Out of 12 films with (111) faces, the search looks for one with a surface energy of 1.2 J/m² ± 0.1 J/m². Each candidate is calculated in turn with EAM in LAMMPS. Values of mean nearest-neighbour distance from earlier calculations are available for all candidates and are shown here.

| candidate | crystal structure | film | mean nearest-neighbour distance (Å) |
|---|---|---|---|
| Ag3Pt(111) | Cu3Au type | 4.6 Å | 2.684 |
| Ag(111) | fcc | 18.7 Å | 2.879 |
| Fe(111) | bcc | 5.6 Å | 2.441 |
| TiAg3(111) | Cu3Au type | 9.4 Å | 2.843 |
| Au3Pt(111) | Cu3Au type | 7.0 Å | 2.802 |
| Al3Ag(111) | Cu3Au type | 7.0 Å | 2.820 |
| NiAu3(111) | Cu3Au type | 9.1 Å | 2.699 |
| Ta(111) | bcc | 8.5 Å | 2.726 |
| Co3W(111) | Cu3Au type | 4.1 Å | 2.460 |
| Fe3Pt(111) | Cu3Au type | 4.2 Å | 2.475 |
| Cu(111) | fcc | 12.3 Å | 2.537 |
| Co3Ag(111) | Cu3Au type | 8.5 Å | 2.529 |

Among films with (111) faces, a larger mean nearest-neighbour distance has mostly gone with a lower surface energy in earlier results, and the search uses this as a guide.

The first candidate is Co3Ag(111), with a surface energy of 1.4 J/m².

The value is above the target. Next comes a crystal with a larger mean nearest-neighbour distance: Cu(111), at 2.537 Å. Its result is 1.2 J/m².

This crystal is the one that was sought, and the search ends here.